PBE calculations in CP2K 2026.2, one candidate at a time, are used to find which of 12 crystals of space group Imm2 that contain germanium has a density of 3.4 g/cm³ to within 0.1 g/cm³.

Candidates with their known mean atomic mass:

| candidate | mean atomic mass (u) |
|---|---|
| Si3GeSn2 | 65.72 |
| Sc2GeSe3S | 61.64 |
| GeSb2Te3Se | 111.13 |
| GeSn | 95.67 |
| Sc2GeTe3Se | 89.19 |
| SiGeO4 | 27.45 |
| Si5Ge | 35.51 |
| La2AlPtGe2 | 107.52 |
| Si2Ge | 42.93 |
| Ge5Sn | 80.31 |
| Ge7Sn3 | 86.45 |
| ZrSi2Ge2C | 50.78 |

For crystals of space group Imm2 that contain germanium, earlier results link mean atomic mass and density: where the mean atomic mass is higher, the density is mostly higher as well. This sets the order of the search. GeSb2Te3Se is calculated first and gives 5.6 g/cm³. Above target. Next is Sc2GeSe3S, with a lower mean atomic mass of 61.64 u: 4.4 g/cm³. To bring the value down, Si2Ge is chosen for its lower mean atomic mass (42.93 u). Result: 3.3 g/cm³. That is within the tolerance around the target of 3.4 g/cm³, so this crystal is the answer. The search took three runs.